This section looks for a crystal among 12 crystals that contain oxygen whose mean nearest-neighbour distance is 2.1956 Å, give or take 0.0200 Å. Candidates are calculated one by one with PBE in the unnamed plane-wave code. The candidates and their known mean atomic mass are as follows.

<table>
<tr><th>candidate</th><th>mean atomic mass (u)</th></tr>
<tr><td>Nb2WMoO8 (C2/m)</td><td>49.5</td></tr>
<tr><td>NaFeAsO4 (Pnma)</td><td>31.1</td></tr>
<tr><td>LuYTa2O8 (C2)</td><td>62.8</td></tr>
<tr><td>SrHfO3 (P4/mbm)</td><td>62.8</td></tr>
<tr><td>Sr2HfTaO6 (P4/mmm)</td><td>63.1</td></tr>
<tr><td>ErVO4 (I4_1/amd)</td><td>47.0</td></tr>
<tr><td>V2MnFeO7 (C2)</td><td>29.5</td></tr>
<tr><td>La2MoN2O2 (P-6m2)</td><td>62.0</td></tr>
<tr><td>Mg2Zn3CdO6 (C2)</td><td>37.8</td></tr>
<tr><td>La4ZnPdO8 (C2/m)</td><td>61.1</td></tr>
<tr><td>Y4Ti3NiO12 (P-1)</td><td>37.5</td></tr>
<tr><td>Ga2P3H3O9 (P6_3/m)</td><td>22.3</td></tr>
</table>

For crystals that contain oxygen, a higher mean atomic mass has mostly gone along with a larger mean nearest-neighbour distance in earlier results. That trend guides which candidate to try.

1. We begin with Ga2P3H3O9, whose mean nearest-neighbour distance comes out as 1.5375 Å.
2. Too low, so a higher mean atomic mass is called for. The next choice is LuYTa2O8, at 62.8 u, and it yields 1.9687 Å.
3. The last result is too low, which points to a crystal with a higher mean atomic mass. For Sr2HfTaO6, with 63.1 u, we get 2.2056 Å.

That makes it the crystal the search was after, and it ends after three runs.